The change in volume per atom of bismuth-doped crystals: looking for a match

One at a time, 11 bismuth-doped crystals are examined with PBEsol in the unnamed code to find a crystal whose change in volume per atom comes to 2.228 %, within 0.300 %. Each candidate's distance to the site's neighbours is known from earlier work of this kind and is shown in the following table.

| candidate | crystal structure | defect | mean distance to neighbours (Å) |
|---|---|---|---|
| CaSiO3 | cubic perovskite | Bi-doped, cell of 40 atoms | 2.037 |
| Cu2ZnSnSe4 | I-42m | Bi-doped, cell of 32 atoms | 2.682 |
| Sr4SnO6 | R-3c | Bi-doped, cell of 44 atoms | 2.247 |
| Al3In4Sb7 | Cm | Bi-doped, cell of 42 atoms | 2.857 |
| CsMnSb | P4/nmm | Bi-doped, cell of 24 atoms | 2.800 |
| LaNiAuSn2 | Cmme | Bi-doped, cell of 30 atoms | 2.815 |
| SiGeSn2 | P3m1 | Bi-doped, cell of 32 atoms | 2.760 |
| PbTiO3 | P2_1/m | Bi-doped, cell of 30 atoms | 2.385 |
| In3Au2Sn | R3m | Bi-doped, cell of 24 atoms | 2.920 |
| TiNi4SiO8 | F-43m | Bi-doped, cell of 28 atoms | 2.300 |
| Si2GeSnC2 | I-4m2 | Bi-doped, cell of 30 atoms | 2.528 |

The choice of candidates is guided by a trend seen in earlier results for bismuth-doped crystals, in which a larger distance to the site's neighbours is mostly accompanied by a smaller change in volume per atom.

The first calculation, for Bi-doped TiNi4SiO8, yields 6.758 %. The last result lies above the target, which points to a crystal with a larger distance to the site's neighbours. Bi-doped SiGeSn2, at 2.760 Å, produces 1.098 %. Linear estimation gives a distance to the site's neighbours of about 2.668 Å for the target. Among the candidates left, Bi-doped Cu2ZnSnSe4 lies nearest at 2.682 Å, and its result is 1.654 %. A linear estimate from the last two results gives a distance to the site's neighbours of about 2.601 Å. Bi-doped Si2GeSnC2 is nearest among those left. Its distance to the site's neighbours is 2.528 Å, and it gives 2.358 %. With this value close to 2.228 %, the search has found its crystal after four runs.